The aim is to establish the biaxial strain in the (100) plane for which the volume per atom of Al2GaInO6 (Cm) lies within 0.02 Å³ of 11.31 Å³. To this end, runs at several settings were made with PBEsol in VASP. The available settings are restricted to 0, +1.5, +3 and +4.5 %, and no intermediate values can be computed.

The first run, at +3 %, gives 11.20 Å³. The value obtained so far is too low. Since stretching a crystal usually gives it more volume, the next run is made at +4.5 %, which gives 11.32 Å³. This value lies within the tolerance, so no further runs are needed. If one interpolates between the runs, the setting for exactly 11.31 Å³ is about +4.38 %.